# Searching among crystals that contain germanium for a crystal with a prescribed band gap

In this protocol the band gap of 14 crystals that contain germanium is calculated one crystal after the other with mBJ in VASP until one of them reaches 2.9 eV within 0.2 eV. Before these calculations, the crystal structures had been relaxed with PBEsol. To guide the search, we use the mean atomic mass, which is known for each candidate and is shown below.

| candidate | mean atomic mass (u) |
|---|---|
| Zr2HfGeO8 (P-4m2) | 46.8 |
| Si3GeAs4SeO (P1) | 55.2 |
| ZrGe3O8 (C2/m) | 36.4 |
| HfTiGe2O8 (I-42m) | 41.6 |
| NbInSiGeO8 (I-4m2) | 36.4 |
| ZrHf2Ge2O10 (R3m) | 50.2 |
| TaAlGe2O6 (Fm-3m) | 44.9 |
| Mg2SiGeO6 (R3) | 24.5 |
| GePbN2O (Cm) | 64.8 |
| GeTeO4 (Cmmm) | 44.0 |
| GeBi2Te4 (I-4m2) | 143.0 |
| Ge5Sn2Te7 (C2/m) | 106.7 |
| HfSiGeSnO8 (Pmmm) | 43.8 |
| ZnBeGe2As2P2 (C2) | 53.9 |

Among crystals that contain germanium, a higher mean atomic mass has in earlier results mostly gone together with a smaller band gap. The search uses this to decide which candidate to try. The first candidate is ZnBeGe2As2P2, for which the band gap comes out as 1.4 eV. To raise the value toward the target, a crystal with a lower mean atomic mass is chosen next: Mg2SiGeO6, at 24.5 u, which gives 6.6 eV. From the last two results on a straight line, the target lies at about 45.4 u in mean atomic mass. The run on TaAlGe2O6 (44.9 u) gives 2.9 eV. That agrees with the target of 2.9 eV closely enough, so this is the crystal in question, and the search stops.